The question is which of 15 crystals that contain aluminium has a band gap of 4.83 eV, within 0.20 eV. I calculated the band gap for one candidate at a time, with HSE06 in VASP 6.6.1. The crystal structures had been relaxed beforehand with PBEsol, a different method from the one used here.

For all candidates, the mean atomic mass is known beforehand:

<table>
<tr><th>candidate</th><th>structure</th><th>mean atomic mass (u)</th></tr>
<tr><td>ScAl2Ga3N6</td><td>P3m1</td><td>32.68</td></tr>
<tr><td>Al4Ga2P5N</td><td>P3m1</td><td>34.69</td></tr>
<tr><td>AlGaInSb3</td><td>Pm</td><td>96.13</td></tr>
<tr><td>AlGaInAs3</td><td>Pmm2</td><td>72.72</td></tr>
<tr><td>Sc3AlN4</td><td>Pmmm</td><td>27.23</td></tr>
<tr><td>Al3In2As3P2</td><td>Imm2</td><td>59.73</td></tr>
<tr><td>LuScAl2O6</td><td>P-3m1</td><td>36.99</td></tr>
<tr><td>ScAlAs2</td><td>P3m1</td><td>55.45</td></tr>
<tr><td>ZnAl2S4</td><td>spinel</td><td>35.37</td></tr>
<tr><td>ScAl2B3N6</td><td>P31m</td><td>17.95</td></tr>
<tr><td>Al4GaBN6</td><td>P3m1</td><td>22.71</td></tr>
<tr><td>AlIn2As3</td><td>P3m1</td><td>80.23</td></tr>
<tr><td>ScAlO3</td><td>R3</td><td>23.99</td></tr>
<tr><td>AlFe3O6</td><td>R3</td><td>29.05</td></tr>
<tr><td>AlIn3SbP3</td><td>Pmm2</td><td>73.27</td></tr>
</table>

Earlier results for crystals that contain aluminium show that those with a higher mean atomic mass mostly have a smaller band gap. I used that to choose among the candidates.

I started with AlIn3SbP3, which gives 1.31 eV.

The value is too low. Next came AlFe3O6, with a lower mean atomic mass of 29.05 u. That gives 3.12 eV.

This falls short. Al4GaBN6 has a lower mean atomic mass, 22.71 u, so I tried it next. It gives 4.79 eV.

So this is the crystal that meets 4.83 eV.